At which thickness of a film with (111) faces does the net spin moment per atom of Fe (bcc) come to 2.56 μB, to within 0.02 μB? Calculations with PBE in VASP 6.6.1 are used to find out. Permitted settings for the runs: 4.9, 6.5, 8.2 and 9.8 Å.

A first calculation at 9.8 Å yields 2.38 μB. The first run used a setting at one end of the range, and its result was too low. Only settings on one side of it remain, so 8.2 Å is run next. It gives 2.48 μB.

The change was in the right direction but too small. A run further on, at 6.5 Å, yields 2.57 μB. This is within the tolerance, and the search ends.